Which thickness of a film with (001) faces brings the density of states near the Fermi level of HfNi4As2 (P4_2/mnm) to 1.05 states/eV per atom within 0.01 states/eV per atom? PBE runs in VASP 6.6.1 decide it. Only 3.8, 5.6, 7.5 and 9.4 Å are available as settings.

The first setting, 5.6 Å, gives 0.93 states/eV per atom.

Too low. A second run at 3.8 Å shows which way to go. It gives 1.05 states/eV per atom.

That meets the target of 1.05 states/eV per atom within tolerance after two runs. Search complete.